We search 14 crystals that contain aluminium for a band gap of 0.48 eV, allowing 0.10 eV either way. One candidate at a time, the band gap is calculated with LDA (VWN) in FLEUR MaX-R8.1. Before these calculations, all structures were relaxed with LDA.

The mean atomic mass of the candidates is already available and is listed here.

```
candidate            mean atomic mass (u)
AlP (zinc blende)                    29.0
AlAs (zinc blende)                   51.0
Sc4Al2CuAg (P4/mmm)                  50.7
AlTlSe2 (I4/mcm)                     97.3
Al3In2As5 (R3m)                      68.5
NbAlO4 (P-4m2)                       30.6
GaAl3N4 (P3m1)                       25.8
Sc3AlN4 (Pm-3m)                      27.2
Sc2AlCu (Heusler)                    45.1
AlN (wurtzite)                       20.5
Sc8Al4Cu3Ag (Pm-3m)                  47.9
Al2GaAs3 (I-4m2)                     58.1
Al2AsN (P4/mmm)                      35.7
NbAlRu2 (P4/mmm)                     80.5
```

Among crystals that contain aluminium, a higher mean atomic mass usually goes with a smaller band gap, according to earlier results. This helps us decide which candidate to try next.

The first candidate is NbAlRu2, and its band gap comes out at 0.00 eV. The value lies below the target, so we turn to Al2GaAs3, whose mean atomic mass of 58.1 u is lower. It comes out at 1.22 eV. A straight line through the last two results puts the target at a mean atomic mass of about 71.7 u. Of the candidates left, Al3In2As5 comes nearest (68.5 u), and it gives 0.54 eV. So this crystal is the one we were searching for, and we can stop here.